Selecting from crystals of space group P4mm a crystal of given density

Which of 11 crystals of space group P4mm attains a density of 6.466 g/cm³, within a tolerance of 0.200 g/cm³? Candidates are calculated in turn, at the PBEsol level in the unnamed code.

For each candidate, the mean atomic mass is available beforehand, as shown below.

| candidate | mean atomic mass (u) |
|---|---|
| Zr2V2SiGe | 64 |
| Co3Ag3Sb2 | 93 |
| Cu2PtRh | 106 |
| TiMoCN | 42 |
| Al3Ni2Ag3 | 65 |
| Ti2CuRh | 66 |
| CaTi2SnO6 | 35 |
| Ti2Al5Co2Rh5 | 62 |
| V2Mn2SiGe | 52 |
| Al3Ni2Au3 | 99 |
| Al3Ni2Cu3 | 49 |

Among crystals of space group P4mm, a higher mean atomic mass has generally gone together with a higher density in earlier results. The search makes use of this. The calculation for Al3Ni2Ag3, the first candidate, yields 7.559 g/cm³. To lower the result, a candidate with a lower mean atomic mass is needed, and V2Mn2SiGe (52 u) is calculated next, giving 6.830 g/cm³. On a linear estimate from the last two results, the target corresponds to a mean atomic mass of roughly 46 u. The closest remaining candidate is Al3Ni2Cu3, at 49 u, which yields 6.607 g/cm³. The target of 6.466 g/cm³ is matched to within the tolerance, and the search among the crystals stops here.